## Biaxial strain in the (10-10) plane required for a target strain normal to the plane in NaZr2BiO6 (R3)

Search over biaxial strain in the (10-10) plane for NaZr2BiO6 (R3). Goal: strain normal to the plane -0.7 % ± 0.1 %. Each run uses PBEsol in GPAW 26.7.0. The available settings are limited to -2, -1, +1 and +2 %.

The first run, at -2 %, gives 1.5 %. A crystal that is stretched in a plane usually gets thinner across it. With the value too high, the next run uses -1 % and gives 0.7 %. The last two runs, joined by a straight line, put the target near +0.7 %. The run at +1 %, the closest setting available, gives -0.7 %. The result lies within tolerance. Total: three runs.

Complete run log, in sequence:

| strain (%) | normal strain (%) |
|---|---|
| -2 | 1.5 |
| -1 | 0.7 |
| 1 | -0.7 |